## Locating the strain along [11-20] under uniaxial stress that yields a desired band gap for BN (P6_3/mmc)

Using VASP 6.6.1 with G0W0@PBEsol, we search for the strain along [11-20] under uniaxial stress that brings the band gap of BN (P6_3/mmc) to 5.154 eV within 0.004 eV. These calculations start from structures relaxed with rev-vdW-DF2. Runs can be carried out only at -3, -2, -1 and 0 %, with no intermediate settings.

We start at 0 % and obtain 5.087 eV.

The opening run at the edge of the range produced a value that is too low. With one side excluded, the search continues at -1 %, which yields 5.119 eV.

A linear estimate from the last two points places the target near -2.1 %. We run the closest setting, -2 %, and obtain 5.153 eV.

The result is close enough to the target of 5.154 eV, so no further runs are needed.